Here's the question. We have 13 crystals of two elements. Which one has a longitudinal speed of sound of 3.516 km/s, within 0.100 km/s? We calculate the longitudinal speed of sound with r2SCAN in GPAW 26.7.0, one candidate at a time.

Earlier calculations gave the volume per atom for every candidate. The table lists them.

| candidate | structure | volume per atom (Å³) |
|---|---|---|
| InSb | wurtzite | 34.88 |
| YS | rock salt | 21.03 |
| TaNb | CsCl type | 18.07 |
| ZnSe | zinc blende | 22.59 |
| LiMg | CsCl type | 20.31 |
| AlAg | WC type | 16.46 |
| AuPt | R-3m | 16.51 |
| RuAs2 | Pnnm | 16.88 |
| TaTe4 | P4/mcc | 30.05 |
| NaBr | rock salt | 26.38 |
| Si3As4 | P-43m | 21.65 |
| MnGa2 | P4/mmm | 16.30 |
| SnS | rock salt | 24.39 |

Earlier results on crystals of two elements tell us something. Volumes per atom and longitudinal speeds of sound mostly move in opposite directions there. A larger volume per atom points to a lower longitudinal speed of sound. That guides the search.

We start with AuPt. Its longitudinal speed of sound comes out at 3.701 km/s. That's above the target. We go for a larger volume per atom: TaNb, with 18.07 Å³. Result: 4.512 km/s. The rule of thumb didn't hold for TaNb. Its result is further from the target. The volume per atom alone doesn't decide it. We carry on. A larger volume per atom should lower the result. Candidate ZnSe (22.59 Å³) gives 4.490 km/s. The value is too high, so we move to a larger volume per atom. We take NaBr (26.38 Å³) and get 3.548 km/s. That is close enough to 3.516 km/s. We are done after four runs.